The search covers 13 crystals of space group I4mm, looking for an elastic constant C11 of 404 GPa give or take 10 GPa. Each candidate is calculated in turn, with SevenNet-l3i5 in SevenNet. Earlier calculations give the mean nearest-neighbour distance of each candidate, as listed below.

| candidate | mean nearest-neighbour distance (Å) |
|---|---|
| TaNbCrC3 | 2.1244 |
| CrAlMo | 2.6055 |
| Sr3ZrRuO7 | 2.1668 |
| BaFe2AsP | 2.4629 |
| TiTaNbN3 | 2.1430 |
| Zr2HfCN2 | 2.2787 |
| WSiGe | 2.6622 |
| Zr4Ti4CdAg3 | 2.9000 |
| Zr2HfNb2N5 | 2.2420 |
| Nb2WCN2 | 2.1511 |
| SnPbTeO2 | 2.4255 |
| Sr3FeWO7 | 2.1186 |
| YCu2SiGe | 2.5176 |

Among crystals of space group I4mm, a larger mean nearest-neighbour distance has mostly gone with a lower elastic constant C11 in earlier results. The search uses this as a guide, within crystals of space group I4mm.

First candidate: TaNbCrC3. It gives 542 GPa.

Above the target, so the search moves to a larger mean nearest-neighbour distance. BaFe2AsP, with 2.4629 Å, gives 155 GPa.

Linear estimate from the last two results: a mean nearest-neighbour distance of about 2.2451 Å. The closest remaining candidate is Zr2HfNb2N5, at 2.2420 Å. It gives 407 GPa.

This is the crystal in question, and the search ends.